# Finding the biaxial strain in the (001) plane that gives WMo (Cmmm) the strain normal to the plane we want

Which biaxial strain in the (001) plane gives WMo (Cmmm) a strain normal to the plane of 0.68 %, to within 0.20 %? We find out by calculating with EAM in LAMMPS 22 Jul 2025. We can only run calculations at -2, -1, +1 and +2 %, so those are the settings we have to work with.

Running first at −2 %, we get 1.65 %.
Right now we are too high. Here the physics helps: a crystal that is stretched in a plane usually gets thinner across it. That points us to +1 %, which gives −0.82 %.
Fitting a straight line to the last two results, we land at roughly −0.8 %. The closest setting is −1 %, and there we get 0.82 %.
That is within the tolerance, so we stop here after three runs.